We searched 11 crystals that contain magnesium for one with a band gap of 1.17 eV, within 0.09 eV, computing the band gap of each candidate in turn with LDA in GPAW 26.7.0. All structures were relaxed with PBE before these calculations.

The candidates and their known mean atomic mass are as follows.

| candidate | structure | mean atomic mass (u) |
|---|---|---|
| Mg4TeSe2S | I-42m | 51.85 |
| Mg3TeSeS | P3m1 | 51.92 |
| Mg3ZnO4 | P-6m2 | 25.29 |
| KMg3ZnAsO3 | Amm2 | 33.37 |
| MgCd3O4 | Pm-3m | 53.19 |
| Mg2ZrGeO6 | R3 | 30.85 |
| MgZn2SeS2 | P3m1 | 49.69 |
| MgZn3O4 | I-42m | 35.56 |
| MgHg7O8 | P3m1 | 97.28 |
| Mg6HgSn | P4/mmm | 58.14 |
| MgPbTeSe | P3m1 | 109.52 |

Since crystals that contain magnesium with a higher mean atomic mass have mostly shown a smaller band gap in earlier results, the candidates are chosen with this in mind.

For Mg2ZrGeO6, the first candidate, the band gap is 3.95 eV.

The result exceeds the target, so the next choice was MgHg7O8, with its higher mean atomic mass of 97.28 u. It gives 0.00 eV.

The result is under the target, so the next choice was Mg6HgSn, with its lower mean atomic mass of 58.14 u. It gives 0.00 eV.

As this falls short of the target, we moved to MgZn3O4, a crystal with a lower mean atomic mass (35.56 u), which gives 1.22 eV.

With this the target of 1.17 eV is met within the tolerance, and this crystal is the answer.